Target: a formation energy of -0.92 eV/atom for LiGaS2 (I-42d), within 0.01 eV/atom. The setting varied is share of S replaced by Se, and each run is carried out with PBEsol in VASP 6.6.1. No intermediate settings are available, as runs are limited to 0, 25, 50, 75 and 100 %.

We start at 0 %, which gives -1.04 eV/atom. With the first run at the limit of the range giving too low a value, the remaining settings all lie on one side of it. Of these, 50 % is taken next. The result is -0.96 eV/atom. The last two runs, joined by a straight line, point to about 75 %. Running at the nearest available setting, 75 %, gives -0.92 eV/atom. With this value inside the tolerance, the workflow finishes.